Protocol: selecting one of the films with (11-20) faces by its surface energy

The question is which of 11 films with (11-20) faces has a surface energy of 0.6 J/m², within 0.1 J/m². I calculate the surface energy for one candidate at a time with SevenNet-l3i5 in SevenNet. From earlier calculations I already have the mean nearest-neighbour distance for every candidate:

\begin{tabular}{lrrr}
\hline
candidate & crystal structure & film & mean nearest-neighbour distance (Å) \\
\hline
Al2AsP(11-20) & P3m1 & 3.9 Å & 2.346 \\
LaYO3(11-20) & P3m1 & 7.6 Å & 2.228 \\
LaYAl6(11-20) & P-6m2 & 12.9 Å & 2.848 \\
Si2GeC(11-20) & R3m & 6.9 Å & 2.012 \\
Cd2PCl(11-20) & R3m & 6.5 Å & 2.481 \\
Ni2Pt2SiGe(11-20) & P3m1 & 5.9 Å & 2.330 \\
InTlP2(11-20) & R3m & 4.3 Å & 2.541 \\
GeSnSe2(11-20) & R3m & 8.2 Å & 2.660 \\
Nb3CN2(11-20) & P-6m2 & 7.5 Å & 2.149 \\
CdHgS2(11-20) & P3m1 & 4.2 Å & 2.479 \\
MgMnMo2N4(11-20) & P-3m1 & 4.3 Å & 1.980 \\
\hline
\end{tabular}

For films with (11-20) faces, earlier results show the mean nearest-neighbour distance and the surface energy mostly moving in opposite directions: a larger mean nearest-neighbour distance, a lower surface energy. I choose the candidates with this in mind.

I begin with MgMnMo2N4(11-20) and obtain a surface energy of 1.8 J/m². With the result above the target, I go to a larger mean nearest-neighbour distance and calculate Al2AsP(11-20) (2.346 Å). It gives 0.6 J/m². With this crystal the target is met, and I end the search after two runs.